Candidates from a set of 8 crystals that contain antimony are calculated one at a time with B3LYP in VASP, until one shows a minimum direct gap of 0.9 eV within 0.1 eV. The calculations start from structures relaxed with PBE+D3(BJ).

The table collects the mean atomic mass of the candidates, which we know before starting.

```
candidate,mean atomic mass (u)
CuSbS2 (Pnma),62
CuSbTe2 (Pnma),110
Bi4Sb2Te9 (C2/m),149
CuSbSe2 (Pnma),86
Sb2IBrO2 (P4mm),80
Sb4Se3S3 (P2/m),82
BiSb3Te3Se3 (R3m),119
ScSbTeSe2 (R3m),90
```

Among crystals that contain antimony, a higher mean atomic mass mostly goes with a smaller minimum direct gap in earlier results. We use this trend to choose the next candidate. For Bi4Sb2Te9, the first candidate, we obtain a minimum direct gap of 0.7 eV. To bring the value up, we select CuSbTe2, whose mean atomic mass of 110 u is lower, and obtain 1.6 eV. Being above the target, this points to a crystal with a higher mean atomic mass, and BiSb3Te3Se3, at 119 u, yields 0.9 eV. The result identifies this crystal as the one sought.